## Density of Al2Ga3InN6 (R3) as a function of biaxial strain in the (0001) plane, and where it meets the target

The question here is at which biaxial strain in the (0001) plane the density of Al2Ga3InN6 (R3) reaches 5.731 g/cm³, within 0.020 g/cm³. I answered it with PBEsol calculations in VASP. I should say that runs are possible at -3, -1.5, 0, +1.5 and +3 % and at nothing in between.

I started at 0 %, which gave 5.486 g/cm³.

Up to now the value is too low. It is known that stretching a crystal usually lowers its density. Following that, the search moves on to -3 %, where the result is 5.734 g/cm³.

That meets the target within the tolerance, so there was no need to go further. In all, the search used two runs.

Between the runs, an interpolation puts exactly 5.731 g/cm³ at about -2.96 %.